Using SIESTA 5.4.2 with PBE, we locate the pressure at which Nb4AlC3 (P6_3/mmc) reaches a lattice parameter a of 3.137 Å to within 0.002 Å. The available settings are limited to 0, 2, 4 and 8 GPa.

The search begins at 8 GPa, which gives 3.119 Å. The current value is too low. Since pressure usually shortens the lattice parameters, the next run uses 4 GPa and gives 3.134 Å. A further step in the same direction, to 0 GPa, gives 3.151 Å. Since the results at 0 GPa and 4 GPa bracket the target, we calculate at 2 GPa in between and obtain 3.143 Å. The target of 3.137 Å falls between the results of the adjacent settings 2 GPa and 4 GPa. Both miss the tolerance, so the search finds no suitable setting. The best of the two is 4 GPa, which gives 3.134 Å, and a straight line between the results meets the target at about 3.3 GPa.